Calculations with LDA in CP2K determine the biaxial strain in the (0001) plane at which the in-plane stress of GaInTeSe (R3m) comes to -3.2 GPa, within 0.3 GPa. Runs are available only at -3, -1.5, +1.5 and +3 %.

A first calculation at -1.5 % yields -1.4 GPa. It is known that more stretching needs more tensile stress. The value so far being too high, -3 % was chosen next and gave -3.0 GPa. This meets the target of -3.2 GPa within the tolerance, and the search stops after two runs.